## Searching over the isotropic strain for a chosen pressure of Sn (diamond)

Using r2SCAN in the unnamed plane-wave code, I searched for the isotropic strain at which Sn (diamond) has a pressure of -1.0 GPa, within 0.1 GPa. Keep in mind that calculations could only be done for +0.5, +1, +1.5, +2, +2.5 and +3 %.

I began at +1.5 % and got -1.7 GPa. The value so far is too low. Since compressing the lattice raises the pressure, the next setting to try is +0.5 %, which gave -0.6 GPa. A straight line through the last two runs reaches the target at about +0.86 %. The nearest available setting is +1 %, which gives -1.2 GPa. In the end no available setting works. The target, -1.0 GPa, lies between the results of the neighbouring settings +0.5 % and +1 %, and both fall outside the tolerance. +1 % is closest, at -1.2 GPa, and a straight-line estimate between the two puts the target near +0.83 %.

All runs in one place, in the order they were done:

| strain (%) | pressure (GPa) |
|---|---|
| 1.5 | -1.7 |
| 0.5 | -0.6 |
| 1 | -1.2 |